Which of 16 films with (001) faces has a density of states near the Fermi level of 1.429 states/eV per atom, within 0.050 states/eV per atom? Candidates are calculated one by one with WC in SIESTA 5.4.2. The mean nearest-neighbour distance of every candidate is known from earlier calculations and listed below.

<table>
<tr><th>candidate</th><th>crystal structure</th><th>film</th><th>mean nearest-neighbour distance (Å)</th></tr>
<tr><td>Cu4Pt(001)</td><td>–</td><td>13 Å, Cu at the surface</td><td>2.497</td></tr>
<tr><td>Zr2Ag(001)</td><td>–</td><td>12 Å, Zr at the surface</td><td>2.970</td></tr>
<tr><td>NiCu3Pt(001)</td><td>–</td><td>13 Å, Ni at the surface</td><td>2.461</td></tr>
<tr><td>Mg3Cu2O5(001)</td><td>–</td><td>10 Å, Cu at the surface</td><td>2.109</td></tr>
<tr><td>Al2CoNi(001)</td><td>P2_1</td><td>13.7 Å</td><td>2.377</td></tr>
<tr><td>MoO2(001)</td><td>P4_2/mnm</td><td>4.0 Å</td><td>1.924</td></tr>
<tr><td>TiAl2(001)</td><td>I4_1/amd</td><td>18.1 Å</td><td>2.724</td></tr>
<tr><td>VNi2(001)</td><td>Immm</td><td>7.5 Å</td><td>2.459</td></tr>
<tr><td>Mg3Ni2O5(001)</td><td>–</td><td>10 Å, Ni at the surface</td><td>2.073</td></tr>
<tr><td>CrO2(001)</td><td>P4_2/mnm</td><td>7.2 Å</td><td>1.777</td></tr>
<tr><td>PdSi(001)</td><td>Pnma</td><td>15.4 Å</td><td>2.435</td></tr>
<tr><td>FeCo(001)</td><td>Cmme</td><td>7.9 Å</td><td>2.376</td></tr>
<tr><td>VO2(001)</td><td>P4_2/mnm</td><td>6.8 Å</td><td>1.833</td></tr>
<tr><td>Cu3AuPt(001)</td><td>–</td><td>13 Å, Au at the surface</td><td>2.563</td></tr>
<tr><td>ZrHfAg(001)</td><td>–</td><td>12 Å, Hf at the surface</td><td>2.949</td></tr>
<tr><td>AgW2(001)</td><td>Fmmm</td><td>20.8 Å</td><td>2.706</td></tr>
</table>

The choice rests on earlier results for films with (001) faces. There, the density of states near the Fermi level is mostly higher where the mean nearest-neighbour distance is larger.

1. A first run on VO2(001) returns a density of states near the Fermi level of 0.678 states/eV per atom.
2. Too low. A crystal with a larger mean nearest-neighbour distance comes next: VNi2(001), at 2.459 Å. It gives 1.409 states/eV per atom.

That matches 1.429 states/eV per atom within the tolerance, so this is the crystal.